Among 14 crystals that contain sulfur, the task is to identify a crystal whose effective hole mass equals 0.234 mₑ within 0.030 mₑ. Each candidate in turn is calculated with r2SCAN in VASP 6.6.1. All structures entering these calculations had previously been relaxed with PBE. For each candidate, the minimum direct gap is already known from earlier calculations. These values are listed below.

```
candidate,structure,minimum direct gap (eV)
Zn4CdSe4S,R3m,1.2
ZnCd3Se2S2,Pm,1.1
Cd5SeS4,R3m,1.1
Rb2LaLuS4,C2/m,2.9
Cd2TeS,P-4m2,0.9
AgSbS2,C2/c,1.7
LuTlSeS,R3m,2.7
Zn4CdS5,R3m,2.0
RuS2,Pa-3,1.0
Zr3PtS8,R-3m,0.9
Cd4Te2SeS,Pm,0.5
GeSnTeS,Cm,0.6
Pb2TeS,Pm,0.8
K2LaLuS4,C2/m,2.9
```

Earlier results for crystals that contain sulfur indicate that a larger minimum direct gap mostly goes together with a larger effective hole mass. The choice of candidates was based on this.

The search begins with Cd5SeS4, for which the calculation gives 0.401 mₑ. Since the result lies above the target, the next candidate should have a smaller minimum direct gap. This is GeSnTeS, with 0.6 eV, and its calculation gives 0.140 mₑ. A straight line through the last two results puts the target at a minimum direct gap of about 0.8 eV. Of the remaining candidates, Pb2TeS comes nearest, with 0.8 eV, and it gives 0.177 mₑ. The value falls short of the target, and the search therefore moves to a larger minimum direct gap. For RuS2, with a minimum direct gap of 1.0 eV, the result is 0.975 mₑ. This is too high, so a crystal with a smaller minimum direct gap is tried next: Cd2TeS, whose minimum direct gap is 0.9 eV. It gives 0.240 mₑ. This crystal therefore meets the target of 0.234 mₑ, and no further candidates need to be examined.